### Setting the strain normal to the plane of W2Mo2Se7S (Cm) by variation of biaxial strain in the (100) plane

The question is at which biaxial strain in the (100) plane the strain normal to the plane of W2Mo2Se7S (Cm) reaches -0.787 %, within 0.100 %. Calculations with CHGNet 0.3.0+D3(BJ) in the chgnet package are used to answer it. Only the settings -1.5, -0.75, +0.75 and +1.5 % were available for the calculations.

The initial run at -0.75 % returned 0.670 %. It is known that a crystal that is stretched in a plane usually gets thinner across it. As the present value is too high, the search moved to +1.5 %, which gave -1.339 %. The last two results, joined by a straight line, indicate roughly +0.88 %. At +0.75 %, the closest setting, the result was -0.737 %. This result falls within the accepted tolerance around the target of -0.787 %. No further setting was tested.